For MgZn2SnO4 (C2/m), the pressure that gives a band gap of 1.121 eV, within 0.030 eV, is sought here with SCAN in VASP. Before these calculations, all structures were relaxed with r2SCAN. The accessible settings are limited to 0, 4, 8 and 12 GPa, and no intermediate values can be run.

The first run, at 4 GPa, gives 0.918 eV.

To find the direction, a second run is made at 12 GPa, because the first value is too low. The result is 0.510 eV.

Drawing a straight line through the last two results points to about 0.0 GPa. At 0 GPa, the nearest setting available, the result is 1.136 eV.

Here the result falls within the tolerance, which concludes the search.

The table below gives every run from this study in the order it was carried out.

| pressure (GPa) | band gap (eV) |
|---|---|
| 4 | 0.918 |
| 12 | 0.510 |
| 0 | 1.136 |